**Which of the crystals of space group Cm that contain nitrogen has the wanted formation energy**

Among 8 crystals of space group Cm that contain nitrogen, we look for a formation energy of -0.706 eV/atom within 0.030 eV/atom. Candidates are run one after another, with PBEsol+D3 in SIESTA.

Earlier calculations give the mean nearest-neighbour distance of each candidate. They are listed below.

| candidate | mean nearest-neighbour distance (Å) |
|---|---|
| Ga2PN | 2.075 |
| In6PN5 | 2.188 |
| AlGa2In3N6 | 1.968 |
| In2PN | 2.279 |
| Al2GaIn3N6 | 1.958 |
| Al2PN | 2.031 |
| Ga6PN5 | 1.980 |
| Al6PN5 | 1.923 |

Earlier results show a trend for crystals of space group Cm that contain nitrogen. A larger mean nearest-neighbour distance usually comes with a higher formation energy. We choose candidates with this in mind.

The first candidate is Ga2PN. Its formation energy comes out as -0.365 eV/atom.

This is too high, so we pick a crystal with a smaller mean nearest-neighbour distance: AlGa2In3N6, at 1.968 Å. It gives -0.554 eV/atom.

Too high. Next is Al6PN5, whose mean nearest-neighbour distance is smaller, at 1.923 Å. The result is -1.372 eV/atom.

Fitting a straight line to the last two results points to about 1.960 Å in mean nearest-neighbour distance. Among those left, Al2GaIn3N6 is nearest with 1.958 Å. Its result is -0.689 eV/atom.

This is the crystal we wanted. We stop here.